Screening crystals that contain germanium by transverse speed of sound

Using UPET with PET-MAD-S 1.6+D3(BJ), we calculate the transverse speed of sound of 14 crystals that contain germanium, one at a time, looking for a value of 2.34 km/s within 0.10 km/s.

The following table gives the known mean atomic mass for each candidate.

| candidate | structure | mean atomic mass (u) |
|---|---|---|
| GeSnO4 | P-42_1m | 42.56 |
| GeC | zinc blende | 42.32 |
| ZnGeN2 | R-3m | 41.51 |
| Cd2Cu3AgGe2Te8 | C2 | 105.59 |
| Zn4Ge2SnPbAs8 | C2 | 83.25 |
| CdGeAs2 | I-42d | 83.72 |
| La6Ag2SiGeS14 | P3 | 66.61 |
| GeC | P3m1 | 42.32 |
| Si4GePbN8 | F-43m | 36.02 |
| Si4GeSnN8 | Pm | 29.70 |
| Zn2GeSe2S2 | P-42m | 60.78 |
| GeSnTe4 | I-4 | 116.96 |
| ZnGeN2 | R3m | 41.51 |
| Mg2Ge | antifluorite | 40.41 |

To guide the choice, we rely on earlier results for crystals that contain germanium: where the mean atomic mass is higher, the transverse speed of sound is mostly lower.

The search begins with ZnGeN2 (R3m), for which the result is 3.85 km/s. The result is above the target, so we move to a crystal with a higher mean atomic mass. We choose Zn4Ge2SnPbAs8 (83.25 u), which gives 2.45 km/s. A straight line through the last two results puts the target at a mean atomic mass of about 86.53 u. Of the remaining candidates, CdGeAs2 comes nearest (83.72 u), and it gives 2.30 km/s. This crystal meets the requirement, so no further candidates need to be checked.